Question: at which share of Cl replaced by Br does the maximum zone-centre vibration frequency of Mg4AsCl5 (P-62m) reach 310.31 cm⁻¹, within 2.00 cm⁻¹? Calculations with PBEsol in VASP are used to find out. Calculations are limited to 0, 20, 60, 80 and 100 %.

At 0 % the result is 348.71 cm⁻¹. First run used the outermost setting, and the value was too high. That leaves settings on one side only. Next: 60 %, which gives 305.63 cm⁻¹. The runs at 0 % and 60 % bracket the target. A run at 20 % in between gives 315.21 cm⁻¹. Search ends without a match. 20 % and 60 % are adjacent settings, and 310.31 cm⁻¹ falls between their results. Neither is within the tolerance. The nearer one is 60 %, with 305.63 cm⁻¹. Linear interpolation puts the target at about 40 %.